### Screening crystals of space group R3 for a desired formation energy

Among 9 crystals of space group R3, one with a formation energy of -0.975 eV/atom within 0.060 eV/atom is sought. Candidates are calculated one after the other with PBEsol using VASP. For each candidate, the mean nearest-neighbour distance has been determined in previous calculations, as summarised in the table below.

| candidate | mean nearest-neighbour distance (Å) |
|---|---|
| NaLiTaNbS6 | 2.383 |
| Lu2MgHfO6 | 2.077 |
| Ga2InBiO6 | 2.011 |
| Li2WSnO6 | 1.944 |
| Al4NiPt3 | 2.508 |
| HfTiCd2O6 | 2.019 |
| Si7Ge | 2.350 |
| LaFeSb2O6 | 2.054 |
| Y4AlGaN6 | 2.045 |

In selecting candidates, use is made of the observation, based on earlier results for crystals of space group R3, that a larger mean nearest-neighbour distance is mostly associated with a higher formation energy.

The first candidate is Y4AlGaN6, with a formation energy of -1.332 eV/atom.

The result is below the target, which points to a crystal with a larger mean nearest-neighbour distance. For Lu2MgHfO6, with a mean nearest-neighbour distance of 2.077 Å, the value obtained is -3.441 eV/atom.

With Lu2MgHfO6, the result diverged from the target in spite of the rule of thumb, which suggests that more than the mean nearest-neighbour distance is involved. Since the result falls short of the target, the next candidate is chosen with a larger mean nearest-neighbour distance. This is Al4NiPt3, with a mean nearest-neighbour distance of 2.508 Å, and its calculation yields -0.954 eV/atom.

As this value is within the tolerance of the target, the search is concluded, and this crystal is the one sought.